### Screening crystals of space group P-3m1 for a target mean nearest-neighbour distance

Among 11 crystals of space group P-3m1, one with a mean nearest-neighbour distance of 2.6722 Å to within 0.0300 Å is sought. Candidates are calculated one after another, using PBE in VASP 6.6.1. The following table lists the mean atomic mass, already known, for each candidate.

| candidate | mean atomic mass (u) |
|---|---|
| Nb2CN | 53.0 |
| Cs2HfWCl6 | 84.1 |
| Ti3CrFe4S8 | 42.2 |
| Mg2CdSb2 | 80.9 |
| ScAlN2 | 25.0 |
| Ti3Nb3Al2C4 | 43.7 |
| YSc2BiO6 | 48.4 |
| CuAu5Sn6 | 146.7 |
| Mg2ZrHfSi2 | 62.4 |
| SrAu2SnO4 | 83.0 |
| Ca2NCl | 32.4 |

Among crystals of space group P-3m1, a higher mean atomic mass has in earlier results mostly gone with a larger mean nearest-neighbour distance, and the choice is made accordingly.

The first calculation, for CuAu5Sn6, gives 2.7944 Å. This is above the target, so a crystal with a lower mean atomic mass is taken next: SrAu2SnO4, with a mean atomic mass of 83.0 u. It gives 2.0806 Å. The result is too low. The next candidate therefore has a higher mean atomic mass: Cs2HfWCl6, at 84.1 u, which gives 2.7643 Å. With a target of 2.6722 Å, the search yields no match after three runs. The results and the guiding rule indicate a mean atomic mass between 83.0 u and 84.1 u for the wanted crystal, but the untried candidates all lie outside this interval. The result nearest to it was that of Cs2HfWCl6, 2.7643 Å.